To find which of 11 crystals that contain scandium reaches an effective hole mass of 1.657 mₑ within 0.200 mₑ, the candidates are calculated one by one with PBEsol in VASP.

From earlier calculations, the band gap is available for every candidate. These values appear in the table that follows.

```
candidate	structure	band gap (eV)
Na3Sc2InS6	C2/m	1.61
Y2ScBiO6	R3	3.20
ScZr2AuO6	Pmm2	1.45
Sc2AlIn3N6	C2/m	1.68
ScTi2AuO6	Pmm2	1.26
YScAl2O6	Imm2	3.83
Sc2In2BN5	R3m	0.86
BaSc2ZrO6	I-42m	2.99
ScAl5N6	P3m1	2.94
La2ScAlO6	P-6m2	3.19
BaSc2Si2O8	P-3	4.54
```

Earlier results for crystals that contain scandium show that those with a larger band gap mostly have a larger effective hole mass. This guides the choice among the candidates. For Sc2In2BN5, the first candidate, the effective hole mass comes out as 0.688 mₑ. With the value too low, ScZr2AuO6 follows, having a larger band gap of 1.45 eV. It gives 1.764 mₑ. This crystal is therefore the one that was sought.